I wanted to find the shear strain between [001] and [110] at which MnNi (CsCl type) has a mean nearest-neighbour distance of 2.431 Å (tolerance 0.003 Å), so I ran VASP with PBEsol at several settings. Runs are possible only at 0, +1.5, +3 and +4.5 %.

At +1.5 %, the first result was 2.467 Å. Since the value was too high and one run says nothing about the direction, I checked +3 % too and found 2.450 Å. The last two runs, joined by a straight line, point to about +4.7 %. I went with +4.5 %, the closest I could do, which gave 2.432 Å. That falls within the tolerance, so I did not need further runs. It took three runs in all.